## Finding the pressure at which GaIn4Sb4As (R-3m) reaches a given lattice parameter a

We want to find the pressure that brings the lattice parameter a of GaIn4Sb4As (R-3m) to 4.1145 Å, with a tolerance of 0.0020 Å, using LDA calculations in CP2K. We are restricted to the settings 0, 0.5, 1 and 2 GPa, and no other runs can be performed.

Starting at 1 GPa, we find 4.0935 Å. So far the value is too low. Since pressure usually shortens the lattice parameters, the next setting should lie on the side that corrects this, and we therefore try 0 GPa, which gives 4.1158 Å. The result is within the tolerance of the target, so we stop here, having made two runs.